Among 10 crystals of space group R-3m that contain oxygen, I look for one with a density of 9.036 g/cm³, allowing 0.200 g/cm³ either way. Each candidate is calculated separately with SevenNet-l3i5 in SevenNet 0.13.0. The mean atomic mass of each candidate is already known and is listed below.

```
candidate  mean atomic mass (u)
BaNi4O8                    38.5
Mg4Zn3O7                   29.0
CrAuO2                     70.2
Hf2Ti3O10                  44.0
InAu3O2                   123.0
Mg3Zn2O5                   28.4
Cu2H3IO3                   33.9
ScAlSiO                    29.0
ZrNbO4                     41.4
HfSnO4                     60.2
```

Earlier results on crystals of space group R-3m that contain oxygen link a higher mean atomic mass to a higher density in most cases, and I rely on that when picking candidates.

My first calculation is for Hf2Ti3O10, and it gives 7.292 g/cm³. The result lies below the target. Next I take HfSnO4, with a higher mean atomic mass of 60.2 u, and obtain 8.953 g/cm³. That matches the target of 9.036 g/cm³, and I stop after two runs.